Calculations in Quantum ESPRESSO 7.5 with PBE are used here. They should find the share of Sn replaced by Ge at which Sn3SeS5 (single layer) reaches a mean nearest-neighbour distance of 2.474 Å, within 0.009 Å. Each run must use one of the listed settings. These are 0, 33.3, 66.7 and 100 %.

The first run, at 0 %, gives 2.610 Å.

At the end of the range, the first run gave a value that is too high. That leaves settings on one side only. Next is 66.7 %, which gives 2.471 Å. It meets the tolerance. In total the search took two runs.